### Screening crystals of space group P4/mmm that contain sulfur for a target density

Which of 10 crystals of space group P4/mmm that contain sulfur has a density of 3.54 g/cm³, within 0.20 g/cm³? Calculations in VASP with PBE answer this, one candidate after another. The table below lists the mean atomic mass of each candidate. These values are already known.

| candidate | mean atomic mass (u) |
|---|---|
| AgPdS2 | 69.60 |
| Sc2SO | 34.49 |
| NdAl2S | 57.57 |
| ScGaS | 48.91 |
| Sc4SiS2 | 38.86 |
| In4TeS | 103.16 |
| Li3S2 | 16.99 |
| GeBiS2Br | 85.13 |
| Na4AgS3 | 37.00 |
| Ge2Bi2S | 119.06 |

We use a rule from earlier results for crystals of space group P4/mmm that contain sulfur. In these crystals, the density mostly rises with the mean atomic mass. So a higher mean atomic mass points to a higher density.

The first candidate is Ge2Bi2S. Its density comes out at 6.22 g/cm³. The result is too high. The search moves to a lower mean atomic mass. The next candidate is AgPdS2, at 69.60 u. It yields 6.76 g/cm³. With AgPdS2, the value moved the wrong way. The rule of thumb does not hold here. The mean atomic mass alone does not decide the result. We continue. Since the result is too high, the next candidate has a lower mean atomic mass. It is Li3S2, whose mean atomic mass is 16.99 u. The calculation gives 1.14 g/cm³. The last two results define a straight line. That line reaches the target at a mean atomic mass of about 39.46 u. Of the candidates left, Sc4SiS2 is nearest (38.86 u). It yields 3.16 g/cm³. A linear estimate suggests a mean atomic mass of about 42.97 u. No remaining candidate is closer to this than ScGaS, at 48.91 u. The calculation gives 3.41 g/cm³. This value is close enough to 3.54 g/cm³. The search is complete after five runs.